To find the biaxial strain in the (0001) plane at which Si5PbN8 (R-3m) has a minimum direct gap of 1.99 eV (within 0.02 eV), calculations were run with HSE06@PBE using GPAW. Structural relaxation was done beforehand with PBEsol, and the values here were calculated on those structures. The settings covered by the runs are 0, +1.5, +3 and +4.5 %. No other settings can be checked with this data.

The first setting tried is 0 %, and the result is 2.31 eV. The first run used a setting at one end of the available range, and its value came out too high. Only settings on one side of it remain, so the next run uses +3 %. It gives 2.12 eV.

Drawing a straight line through the last two results puts the target near +5.1 %. The closest setting that can be used is +4.5 %, and it gives 1.98 eV. This is within the tolerance, and the search ends after three runs.

All runs from this section appear in the table that follows, listed in the order they were made.

| strain (%) | minimum direct gap (eV) |
|---|---|
| 0 | 2.31 |
| 3 | 2.12 |
| 4.5 | 1.98 |